Calculations with PBE0+D4 in the unnamed code were used to find the strain along [0001] under uniaxial stress that brings the minimum direct gap of BN (wurtzite) to 10.324 eV within 0.040 eV. All crystal structures were relaxed beforehand with PBEsol. Within this data set, the setting takes the values 0, +1, +2 and +3 % only.

The first run, at +3 %, gives 9.886 eV. An end setting was used first and its value is too low. Only one side is left to search, and +2 % comes next, with 10.301 eV. With this result inside the tolerance, the search is complete. It required two runs.